To determine the biaxial strain in the (110) plane at which HfC (rock salt) attains a volume per atom of 12.70 Å³, within 0.02 Å³, a series of PET-OMat-S calculations was carried out in UPET. Calculations are available only at -1, -0.5, 0, +0.5 and +1 %, so the search is confined to these settings.

The first calculation, at 0 %, gives 12.52 Å³. It is known that stretching a crystal usually gives it more volume. As the result so far was too low, the search continued with +1 %, yielding 12.70 Å³. That result falls within the tolerance, which brought the search to an end.